Which of 14 crystals that contain silver has a bulk modulus of 105.92 GPa (tolerance 5.00 GPa)? Candidates are evaluated sequentially with PET-MAD-S 1.6 in UPET 0.3.1.

For each candidate, the formation energy is available from earlier calculations and is given in the table below.

| candidate | structure | formation energy (eV/atom) |
|---|---|---|
| Cs2TiAg2Se4 | P4_2/mcm | -1.122 |
| Li4Mg8Ga3Ag | Pm-3m | -0.210 |
| Al3Cu3Ag | R3m | 0.038 |
| AlGaAg2S4 | I-4 | -0.795 |
| MgSc3Ag4 | Im-3m | -0.225 |
| AgRu5WMo | Amm2 | 0.147 |
| K2Ag2TeSe | P4mm | -0.782 |
| Cu4AgSn | F-43m | 0.038 |
| Sc2TiAgN4 | P-6m2 | -1.225 |
| Li5CdAg6Sn4 | Fmm2 | -0.185 |
| AgAsF4 | Cmmm | -1.685 |
| Al7Ag | Cmmm | -0.002 |
| Ti2AlAg | P3m1 | -0.054 |
| Cu2AgSbSe4 | I-42m | -0.202 |

Previous results for crystals that contain silver establish a tendency for the bulk modulus to be higher where the formation energy is higher. The search makes use of this. Starting with Cs2TiAg2Se4, the bulk modulus is 24.39 GPa. The value falls short of the target. MgSc3Ag4, whose formation energy is higher at -0.225 eV/atom, is calculated next. It gives 73.55 GPa. The last value lies below the target. Moving to a higher formation energy, Al3Cu3Ag (0.038 eV/atom) is calculated, and 104.15 GPa is obtained. This is the crystal that was sought, and the search ends.